This section looks for the pressure at which CuAgCl2 (R3m) has a band gap of 1.692 eV. A deviation of 0.003 eV is allowed. The calculations use GFN1-xTB in tblite. We were limited to runs at 0, 1.5, 3 and 6 GPa.

A first run is made at 0 GPa. It gives 1.702 eV.

A value above the target at the end of the range leaves only one direction open. The run with 1.5 GPa comes next and gives 1.694 eV.

This is within the tolerance. The search is complete.